For ZnCdHg2Te4 (Pmm2), I want the strain along [001] under uniaxial stress that puts the uniaxial stress at −0.28 GPa, within 0.06 GPa. The runs use PBE in VASP. Runs were possible only at -2.4, -1.2, +1.2 and +2.4 %, so the answer is limited to these settings.

At −2.4 %, the first result is −0.54 GPa. The value so far is too low. Since more stretching needs more tensile stress, I moved to −1.2 %, which gave −0.29 GPa. This result is within the tolerance, which ends the search after two runs.